Using MACE-MPA-0 in MACE 0.3.16, we look for the biaxial strain in the (110) plane that brings the in-plane stress of Hf2SiGeO8 (I-4) to −11.944 GPa, within 1.000 GPa. We restrict the search to -3, -1.5, +1.5 and +3 %, since these are the only settings at which a run is possible.

At −1.5 %, our first run yields −5.730 GPa.

The last value is too high, and more stretching needs more tensile stress. So we step to −3 %, where the calculation returns −11.589 GPa.

The result matches −11.944 GPa within the tolerance, which ends the search.